### Screening films with (11-20) faces that contain nitrogen by minimum direct gap

I looked for one of 10 films with (11-20) faces that contain nitrogen with a minimum direct gap of 1.9 eV within 0.1 eV, calculating the candidates one by one with r2SCAN in VASP 6.6.1. Earlier calculations already give us the mean nearest-neighbour distance for every candidate, listed here:

```
candidate       crystal structure    film  mean nearest-neighbour distance (Å)
NaCNO(11-20)                  R3m   3.5 Å                                1.456
ScAlN2(11-20)                 R3m   8.2 Å                                1.910
Ga2AsN(11-20)                 R3m   5.4 Å                                2.040
InN(11-20)               wurtzite   7.1 Å                                2.103
KNO3(11-20)                   R3m  11.0 Å                                1.559
In3AsPN(11-20)               P3m1   4.0 Å                                2.303
AlGaAsN(11-20)                R3m   3.6 Å                                1.964
Ga2PN(11-20)                  R3m   3.5 Å                                1.961
ScGaN2(11-20)                P3m1   5.0 Å                                1.935
CdSiSbN(11-20)               P3m1   5.9 Å                                2.020
```

Past results for films with (11-20) faces that contain nitrogen show the mean nearest-neighbour distance and minimum direct gap moving in opposite directions for the most part, with a larger mean nearest-neighbour distance generally meaning a smaller minimum direct gap. That shaped the order of the search.

1. The search began with Ga2AsN(11-20), giving 0.9 eV.
2. Too low, so I moved to a crystal with a smaller mean nearest-neighbour distance, namely ScAlN2(11-20) (1.910 Å), which gave 2.2 eV.
3. A straight line through the last two results puts the target at a mean nearest-neighbour distance of about 1.940 Å. Of those left, ScGaN2(11-20) comes nearest with 1.935 Å, and it gave 1.9 eV.

This crystal fits the target, so no further candidates needed checking.